Pressure needed for a chosen band gap in LiAlO2 (R-3m)

Question: at which pressure does the band gap of LiAlO2 (R-3m) come to 8.458 eV, within 0.020 eV? I answer it with HSE06@PBE calculations in GPAW 26.7.0. The structures were relaxed beforehand with PBEsol. I can only run the calculation at 0, 1.5, 3 and 4.5 GPa.

Starting point 0 GPa. Result: 8.290 eV. I started at one end of the available settings and the value was too low. Every remaining setting lies on one side. With 1.5 GPa the value is 8.402 eV. The last step went the right way, only not far enough. At 3 GPa the result is 8.511 eV. The search ends without a match. 1.5 GPa and 3 GPa are neighbouring settings whose results bracket 8.458 eV, yet both miss the tolerance. I keep 3 GPa as the closest, at 8.511 eV. Interpolating linearly, 8.458 eV would be reached at about 2.3 GPa.